# Picking out one of the crystals that contain magnesium by its minimum direct gap

We have 14 crystals that contain magnesium and want one whose minimum direct gap is 4.17 eV, plus or minus 0.20 eV. One candidate at a time, we calculate it with G0W0@PBE in VASP 6.6.1. Just so it's clear, the relaxation of the structures was done earlier, with PBEsol.

What we already know for every candidate is the mean atomic mass, listed here.

| candidate | mean atomic mass (u) |
|---|---|
| MgZn3O4 (P3m1) | 35.56 |
| RbLiMgF4 (P4/mmm) | 27.53 |
| Mg2ZnCdO4 (P3m1) | 36.30 |
| Mg2SeS (P3m1) | 39.91 |
| MgO (rock salt) | 20.15 |
| Mg3Sb2 (Pn-3m) | 63.29 |
| Mg3SbH3 (Pm-3m) | 28.24 |
| MgZnW2O8 (P2) | 48.78 |
| SrMgGe (half-Heusler) | 61.52 |
| LiMgSb (half-Heusler) | 51.00 |
| BaMgGe (half-Heusler) | 78.09 |
| MgZnCdS3 (P3m1) | 49.71 |
| MgZnCd2S4 (P3m1) | 55.34 |
| Mg3Se2S (P3m1) | 43.82 |

Earlier results for crystals that contain magnesium show that those with a higher mean atomic mass mostly have a smaller minimum direct gap. That gives us a way to choose the next candidate. The first candidate is MgO, which gives 7.22 eV. Too high. We go to a higher mean atomic mass and take Mg3Se2S, whose mean atomic mass is 43.82 u. That gives 4.23 eV. That is within the tolerance, so this crystal is the one we were looking for, found after two runs.